We look for the strain along [010] under uniaxial stress at which Ru2SiGe (P2_1) has a transverse strain of -0.538 %, within 0.050 %. The runs use MACE-MPA-0 in MACE. Only the following settings are available for calculation: -1.6, -0.8, +0.8 and +1.6 %.

A first calculation at -1.6 % returns 0.550 %. With the value too high, the next setting is chosen on the side indicated by physics: a crystal that is stretched in one direction usually shrinks across it. This gives +0.8 %, with the result -0.264 %. From the last two runs, a straight line puts the target near +1.61 %. Taking the closest setting, +1.6 %, gives -0.519 %. The result lies within the tolerance, and the search stops here, after three runs.